Which of 12 crystals of three elements has a longitudinal speed of sound of 3.2 km/s, within 0.2 km/s, is examined here with SevenNet-l3i5 in SevenNet, the longitudinal speed of sound being calculated for one candidate at a time.

The following table lists the candidates together with their volume per atom, taken from earlier calculations.

\begin{tabular}{lrr}
\hline
candidate & structure & volume per atom (Å³) \\
\hline
Ti2GaN & R3m & 13.1 \\
Si2GeC & P-4m2 & 15.5 \\
Ti6NO & P-31c & 13.9 \\
Si3GeC2 & Cm & 13.6 \\
Ga2SbAs & P3m1 & 26.7 \\
HfGeO4 & I4\_1/amd & 11.8 \\
Bi2TeC & Cm & 25.0 \\
ZrMoN2 & P-3m1 & 11.4 \\
Lu2Pb2O7 & C2/m & 17.0 \\
CoNiPt4 & P4/mmm & 13.8 \\
HfCrN2 & P4/mmm & 10.6 \\
Ga2In3Sb5 & C2 & 33.7 \\
\hline
\end{tabular}

Earlier results indicate that, within crystals of three elements, the longitudinal speed of sound mostly falls as the volume per atom rises: those with a larger volume per atom have a lower longitudinal speed of sound. The search was directed on this basis.

The first candidate is Ti6NO, for which a longitudinal speed of sound of 7.0 km/s is obtained. The result lies above the target. Accordingly, Ga2SbAs, whose volume per atom of 26.7 Å³ is larger, is calculated next and gives 3.8 km/s. The value is too high, and Ga2In3Sb5, having a larger volume per atom of 33.7 Å³, is therefore examined. It gives 3.1 km/s. This crystal meets the target within the tolerance and is thus the one being looked for.